Task: find the strain along [0001] under uniaxial stress at which the mean nearest-neighbour distance of MoN (P6_3/mmc) reaches 2.1393 Å, within 0.0009 Å. Calculations use PET-OMAD-S in UPET. Runs can only be made at the following settings: -4.5, -3, -1.5 and 0 %.

Run 1 at 0 %: 2.1453 Å. Status: the value is too high. It is known that stretching a crystal usually moves its atoms apart. Setting -3 % lies on the side this indicates, and its result is 2.1325 Å. A straight line through the two latest points meets the target near -1.4 %, so -1.5 % is chosen. Result: 2.1389 Å. That meets the target of 2.1393 Å within the set tolerance, so no further runs are needed.